# Search among crystals of space group Pmmm for a given longitudinal speed of sound

Which of 13 crystals of space group Pmmm has a longitudinal speed of sound of 2.679 km/s, within 0.100 km/s? Runs with PET-OMat-S in UPET 0.3.1 test one candidate at a time.

Table: mean nearest-neighbour distance for each candidate, from earlier calculations.

| candidate | mean nearest-neighbour distance (Å) |
|---|---|
| Ta2AlIr | 2.767 |
| TaCoAgRu | 2.679 |
| AlNiCu | 2.406 |
| TiAlCoNi | 2.518 |
| Ti2TaIrO8 | 1.983 |
| AlCuRh | 2.496 |
| Fe2PdRu | 2.559 |
| Mg2Co3Ni3C2 | 2.041 |
| ErZrC4 | 1.904 |
| Mg3HgTe2Se2 | 2.856 |
| NiRu3 | 2.583 |
| Ta2SiGe | 2.627 |
| CsGeI2Cl | 3.090 |

Guide for the search: in earlier results for crystals of space group Pmmm, the longitudinal speed of sound is mostly lower where the mean nearest-neighbour distance is larger. The search starts with ErZrC4. Result: 5.247 km/s. The last result is too high, so the search moves to a larger mean nearest-neighbour distance. TaCoAgRu (2.679 Å) gives 5.168 km/s. This is too high. The next choice is Mg3HgTe2Se2, whose mean nearest-neighbour distance is larger, at 2.856 Å. It gives 3.580 km/s. A straight line through the last two results puts the target at a mean nearest-neighbour distance of about 2.956 Å. Closest among those left is CsGeI2Cl (3.090 Å), which gives 2.643 km/s. It matches 2.679 km/s within the tolerance. The search ends with this crystal.